Finding a wanted work function among films with (010) faces

Here we go through 12 films with (010) faces, calculating the work function of one at a time with LDA in SIESTA 5.4.2, until one reaches 4.0 eV within 0.1 eV.

Earlier calculations give the mean nearest-neighbour distance for every candidate, as listed here.

| candidate | crystal structure | film | mean nearest-neighbour distance (Å) |
|---|---|---|---|
| IrWO4(010) | Cmmm | 13.4 Å | 1.941 |
| Li2RuSb2(010) | Cmcm | 14.0 Å | 2.710 |
| FeNiPd(010) | Imm2 | 5.3 Å | 2.449 |
| Ga(010) | Cmce | 15.3 Å | 2.546 |
| Hf4ZnSn(010) | C2/m | 3.6 Å | 2.794 |
| Cu2GeSe3(010) | Imm2 | 5.9 Å | 2.338 |
| V2Cr3Mo5(010) | – | 11 Å, V at the surface | 2.540 |
| PdSi(010) | Pnma | 5.2 Å | 2.377 |
| ZnNiS4(010) | P2_1/c | 8.6 Å | 2.177 |
| ZrHf3O8(010) | Cmmm | 3.5 Å | 2.024 |
| TiNbMo2(010) | Imm2 | 4.4 Å | 2.553 |
| VNi2(010) | Immm | 5.3 Å | 2.432 |

For films with (010) faces, earlier results suggest that as the mean nearest-neighbour distance rises, the work function tends to fall. That helps in choosing which candidate to try.

Our first choice is PdSi(010), with a result of 4.7 eV. The result is above the target. Next is Li2RuSb2(010), with a larger mean nearest-neighbour distance of 2.710 Å, which gives 3.9 eV. This crystal meets the target of 4.0 eV, so the search stops after two runs.